Goal for CaO (rock salt): find the shear strain between [110] and [001] that gives a band gap of 3.473 eV, to within 0.008 eV. Runs are done in FLEUR at the WC level. Structures used here were first relaxed at the r2SCAN level. The available settings are 0, +1.8, +3.6 and +5.4 %, and no others can be run.

Beginning with 0 %, the value comes out at 3.556 eV.

First run used the outermost setting, and the value was too high. That leaves settings on one side only. Next: +3.6 %, which gives 3.489 eV.

Moving further in the same direction, to +5.4 %, gives 3.450 eV.

Result: no setting found. The target, 3.473 eV, lies between what +3.6 % and +5.4 % give. These two are neighbours and both fall outside the tolerance. Of the two, +3.6 % is closer, at 3.489 eV. A linear estimate places the target near +4.3 %.